This search looks for the shear strain between [110] and [001] at which BaSrCu2S2F2 (P4mm) has a mean nearest-neighbour distance of 2.4493 Å, within 0.0007 Å. Each run uses PBEsol+U in SIESTA. Runs are available only at 0, +1.2, +2.4 and +3.6 %.

Starting at 0 %, the calculation gives 2.4544 Å. The starting setting was the most extreme one available. Its value exceeded the target. Settings on the far side do not exist, so the search moved the other way. With +2.4 %, the value is 2.4448 Å. A straight line through the last two runs reaches the target at about +1.3 %. The nearest available setting is +1.2 %. It gives 2.4497 Å. This value lies close enough to the target of 2.4493 Å. The search is complete.